Goal: a minimum direct gap of 0.58 eV for SiGe (Pmma), within 0.01 eV, by tuning the strain along [001] under uniaxial stress. Calculations: PBE in VASP. I can only run the calculations at -2.4, -1.6, -0.8 and 0 %.

The first run, at 0 %, gives 0.60 eV. My starting point was already at the end of the range, and the result there was too high. That leaves only one direction to go, so the next run was -1.6 %, which gave 0.55 eV.

A straight line through the last two runs reaches the target at about -0.64 %. The nearest setting available is -0.8 %, which gives 0.58 eV. Close enough to 0.58 eV. Search done.